### Using pressure to adjust the transverse speed of sound of BaSnO3 (cubic perovskite)

The goal is a transverse speed of sound of 3.996 km/s for BaSnO3 (cubic perovskite), with a tolerance of 0.020 km/s. We vary the pressure and calculate each case with PBEsol in VASP 6.6.1. The choice is restricted. Runs are possible at 0, 5, 10 and 20 GPa, and not at values in between.

At 10 GPa, the starting point, the value comes out as 3.849 km/s. That is too low. One run does not show which way to go, so a second run follows at 5 GPa. It gives 3.761 km/s. A straight line through the last two runs reaches the target at about 18.4 GPa. The nearest available setting is 20 GPa, which gives 3.994 km/s. That value is near enough to the target, so we stop after three runs.

Here are all the runs from this text, set out in order. The first row is the first run made.

| pressure (GPa) | transverse speed of sound (km/s) |
|---|---|
| 10 | 3.849 |
| 5 | 3.761 |
| 20 | 3.994 |